**Selecting a crystal with a prescribed mean nearest-neighbour distance from crystals that contain zirconium**

Among 12 crystals that contain zirconium, the aim is to find one whose mean nearest-neighbour distance equals 2.1049 Å to within 0.0300 Å. Candidates are calculated one after another with PET-OMat-S in UPET.

For all candidates, the mean atomic mass is already available, as listed below.

```
candidate           mean atomic mass (u)
ZrCo6Si4Ge2 (P3m1)                  54.0
SrZrZn4Sb4 (P2/m)                   92.7
Ca2ZrVO6 (P4/mmm)                   31.8
Cs2ZrFe3F12 (R-3m)                  41.8
ZrCrMoN3 (Imm2)                     46.9
ZrTiO4 (P2/c)                       33.8
ZrTi2WSi4 (Pm)                      60.4
Zr2In2CN3 (P4/mmm)                  58.3
ZrHf2N4 (Pm)                        72.0
ZrTaAlC (P-3m1)                     77.8
ZrPdTe4 (P-3m1)                    118.0
ZrNbZn2 (Amm2)                      78.7
```

Among crystals that contain zirconium, a higher mean atomic mass mostly goes with a larger mean nearest-neighbour distance, according to earlier results. The search makes use of this.

First, ZrTi2WSi4 is calculated, giving a mean nearest-neighbour distance of 2.5095 Å. This result is too high, so the next candidate has a lower mean atomic mass: Ca2ZrVO6, with 31.8 u. It gives 2.0999 Å. The crystal therefore meets the requirement, and no further candidate is examined.